Calculations at the PET-OMAD-S level with UPET were used to find the biaxial strain in the (010) plane for which the in-plane stress of WSiGe (C2/m) equals 5.6 GPa to within 1.0 GPa. Runs can be performed only at the settings -2.4, -1.2, +1.2 and +2.4 %, and no intermediate values are accessible.

A value of -11.7 GPa resulted from the initial run at -2.4 %. The value obtained so far was too low. Since more stretching needs more tensile stress, the search moved to -1.2 %, which gave -5.5 GPa. A linear estimate from the previous two runs suggests +0.9 %. Accordingly, +1.2 % was chosen as the nearest available setting, yielding 5.0 GPa. The target of 5.6 GPa is thus met within the tolerance, and the search was concluded after three runs.